Here's a search for the pressure at which SnAs (rock salt) has a longitudinal speed of sound of 4.401 km/s (tolerance 0.010 km/s). All runs are PBEsol, done in VASP. Keep in mind that runs are only possible at 0, 1, 2, 3 and 4 GPa, so the answer has to be one of those settings.

The first setting tried is 0 GPa, which gives 4.203 km/s. That first value was too low, and because it came from the setting at the edge of the range, there's just one direction left to try. 2 GPa came next and gave 4.341 km/s.

A straight line through the last two runs hits the target at about 2.9 GPa. The nearest setting available is 3 GPa, which gives 4.404 km/s. This one is inside the tolerance, which ends the search.